We look for the biaxial strain in the (001) plane at which GaIn3Te4 (I422) has a volume per atom of 32.743 Å³, within 0.100 Å³. All runs use PBE in GPAW. The available settings are limited to 0, +1.5, +3 and +4.5 %.

Starting at 0 % gives 32.017 Å³. The value so far is too low. Since stretching a crystal usually gives it more volume, the next run used +3 %, which gave 33.532 Å³. By a straight line through the last two points, the target lies near +1.4 %. At +1.5 %, the closest available, the result is 32.768 Å³. The target, 32.743 Å³, is met within tolerance. Search complete.